Finding the biaxial strain in the (0001) plane at which Ga3InSeS3 (P3m1) reaches a set volume per atom

The aim is the biaxial strain in the (0001) plane at which the volume per atom of Ga3InSeS3 (P3m1) comes to 23.9 Å³, within 0.1 Å³. The runs use PBE+D3(BJ) in VASP 6.6.1. The accessible settings are limited to -0.8, 0, +0.8 and +1.6 %.

Run one, at 0 %: 23.4 Å³. The current value is too low, and stretching a crystal usually gives it more volume. This points to +0.8 % as the next setting. It gives 23.6 Å³.

A straight line through the last two runs reaches the target at about +2.00 %. The nearest available setting, +1.6 %, gives 23.9 Å³. This is within the tolerance, so the search ends.